### Tuning the band gap of In3Se2S (Cm) by biaxial strain in the (100) plane

At which biaxial strain in the (100) plane does the band gap of In3Se2S (Cm) come to 1.59 eV, to within 0.01 eV? This question is addressed through PBE0@PBE calculations carried out in GPAW. All calculations start from structures that had previously been relaxed with PBE+D3(BJ). Only the settings -1, 0, +1 and +2 % are open to calculation in the present work.

The initial run was made at −1 % and produced 1.63 eV.

The first run used the setting at one end of the range, and its value came out too high. That leaves only the settings on one side, so +1 % is tried next. It gives 1.55 eV.

On a straight-line estimate through the last two results, the target lies at about 0.0 %. The next run was therefore made at 0 %, the nearest possible setting, and gave 1.59 eV.

The tolerance is met, and the search is accordingly closed.

The following table records each of these runs in the sequence in which it was performed.

```
strain (%)  band gap (eV)
−1                   1.63
1                    1.55
0                    1.59
```